## Search over strain along [001] under uniaxial stress for a target volume per atom of Al2CoAg (P4/mmm)

For Al2CoAg (P4/mmm), I searched for the strain along [001] under uniaxial stress that brings the volume per atom to 13.77 Å³ ± 0.01 Å³. All runs used r2SCAN in the unnamed code. I can only run calculations at the following settings: -1, 0, +1 and +2 %.

I started at 0 % and obtained 13.79 Å³. The last value was too high. Because stretching a crystal usually gives it more volume, I chose −1 % for the next run, and it gave 13.76 Å³. The result lies within the tolerance of the target, so no further runs are needed. By interpolation between the runs, the value would equal 13.77 Å³ at about −0.67 %.